At which strain along [001] under uniaxial stress does the volume per atom of CdPbS2O6 (Pm) reach 13.466 Å³, within 0.008 Å³? PBEsol calculations in VASP 6.6.1 answer this. No setting other than 0, +1, +2 and +3 % can be run.

Starting point: +1 %, giving 13.519 Å³. The value so far is too high. Since stretching a crystal usually gives it more volume, the next setting is 0 %, which gives 13.461 Å³. The result is close enough to 13.466 Å³, and the search ends here.